This section asks which of 10 crystals that contain bismuth reaches a formation energy of -1.4101 eV/atom, to within 0.0700 eV/atom. Candidates are calculated one by one with PBEsol in the unnamed code. The following table lists the mean atomic mass, which is known for every candidate.

| candidate | structure | mean atomic mass (u) |
|---|---|---|
| Li2NbBiO6 | R3 | 41.18 |
| Ge2BiSbTe5 | Cm | 123.78 |
| Li12Bi4SO11 | Amm2 | 40.26 |
| BiVO4 | I4_1/amd | 53.99 |
| V2BiSbO8 | P422 | 46.72 |
| AlIn2BiAs2 | Cm | 102.57 |
| GaBiSbAs | R3m | 118.85 |
| InBiO3 | R3c | 74.36 |
| Pt2SnBi | P-6m2 | 179.46 |
| AlGa2Cd3Bi3Te3 | Cc | 126.12 |

Earlier results for crystals that contain bismuth show that those with a higher mean atomic mass mostly have a higher formation energy. This guides the choice of candidates. The search starts with Pt2SnBi, which gives -0.4041 eV/atom. Since the result lies above the target, a crystal with a lower mean atomic mass is taken next: AlGa2Cd3Bi3Te3, at 126.12 u, which gives -0.1405 eV/atom. The result for AlGa2Cd3Bi3Te3 runs against the expected trend. Thus the mean atomic mass is not the only factor. Since the result is too high, BiVO4 is chosen next for its lower mean atomic mass of 53.99 u. It yields -2.0180 eV/atom. A straight line through the last two results puts the target at a mean atomic mass of about 77.34 u. Of the crystals left, InBiO3 comes nearest (74.36 u) and gives -1.4268 eV/atom. This value is within the tolerance. The search thus ends after four runs with this crystal.